The question was which of 11 films that contain scandium had an ionisation energy of 4.034 eV, within 0.200 eV. The ionisation energy was calculated for one candidate at a time with r2SCAN in the unnamed code. Earlier calculations had provided the mean nearest-neighbour distance for every candidate. These values are given in the following table.

```
candidate        crystal structure                    film  mean nearest-neighbour distance (Å)
YSc3InN5(110)                 I4mm                   9.2 Å                                2.217
ScZrTaO6(100)               P4_2nm                   9.6 Å                                1.955
ScVO4(001)                  I4_1/a                  13.2 Å                                1.790
ScAl2InO6(001)              P2_1/c                   5.1 Å                                1.851
Sc3In2N5(110)                 C2/m                   9.1 Å                                2.119
YSc2In2N5(010)                Imm2                   9.2 Å                                2.263
Sc5AlN6(100)                  C2/m                  19.9 Å                                2.160
ScInO3(11-20)                  R3c                   8.1 Å                                2.046
ScIn2Cu3O6(010)               C2/m                   4.9 Å                                1.874
ScInN2(11-20)                 R-3m                   6.5 Å                                2.121
GdScO3(11-20)                    –  7 Å, Sc at the surface                                2.061
```

Among films that contain scandium, earlier results had shown that a larger mean nearest-neighbour distance was mostly accompanied by a lower ionisation energy. I used this to choose the next candidate.

The search began with YSc3InN5(110), which gave 3.594 eV. The value fell short of the target, and Sc5AlN6(100), whose mean nearest-neighbour distance of 2.160 Å was smaller, was calculated next. It gave 3.458 eV. The calculation for Sc5AlN6(100) did not follow the rule of thumb and led away from the target, so the mean nearest-neighbour distance was not the only factor. Further candidates were then tried. Since the result was too low, the next candidate was chosen with a smaller mean nearest-neighbour distance. This was Sc3In2N5(110) (2.119 Å), which gave 4.097 eV. The search therefore ended with this crystal, which came within the tolerance of the target.